At which biaxial strain in its plane does the maximum zone-centre phonon frequency without LO shift of BN (single layer) come to 1615 cm⁻¹, within 7 cm⁻¹? We answer this with Tersoff calculations in LAMMPS. Runs are possible only at 0, +0.8, +1.6 and +2.4 %.

The first run, at 0 %, gives 1665 cm⁻¹. Since the first run, at an extreme setting, came out too high, settings on only one side are left. Next: +0.8 %, giving 1616 cm⁻¹. This is within tolerance of the target, so the search ends.